This part records a search among 10 crystals that contain mercury for an effective electron mass of 0.062 mₑ, within 0.010 mₑ. Each candidate was calculated on its own with PBEsol in VASP. The table below lists the band gap of each candidate, taken from earlier calculations.

| candidate | structure | band gap (eV) |
|---|---|---|
| MgCdHgTe3 | C222 | 0.583 |
| Cs2CdHgBr6 | P-3m1 | 1.835 |
| Cd2HgF6 | Immm | 1.841 |
| Ca2Ga2HgO6 | R-3m | 0.627 |
| Ag6HgCl8 | Fm-3m | 0.755 |
| TiHgO3 | R-3c | 1.408 |
| Cd5Hg2S7 | R3m | 0.349 |
| Cs2HgI4 | P2_1 | 1.946 |
| Hg3Pb2SeS4 | Imm2 | 0.530 |
| Mg3Zn2HgO6 | Cm | 0.767 |

Among crystals that contain mercury, the earlier calculations mostly pair a larger band gap with a larger effective electron mass. I applied this rule only to crystals that contain mercury when choosing the next candidate.

The search began with Ag6HgCl8, which gave an effective electron mass of 0.288 mₑ. The value lies above the target, so I went on to Cd5Hg2S7, whose band gap is smaller (0.349 eV). It gave 0.054 mₑ. That matches the target of 0.062 mₑ within the tolerance, which makes this crystal the one sought. The search took two runs.